This section determines the biaxial strain in the (001) plane at which the volume per atom of YGaN2 (P-4m2) reaches 14.53 Å³, within 0.02 Å³, using PBEsol calculations in SIESTA 5.4.2. Runs can be carried out at -3, -2, -1 and 0 %, and at no other setting.

The search begins at 0 %, where the result is 14.64 Å³. The value obtained so far is too high. Since stretching a crystal usually gives it more volume, the next run uses -1 %, which gives 14.54 Å³. This value lies within the tolerance of the target, so the search stops here.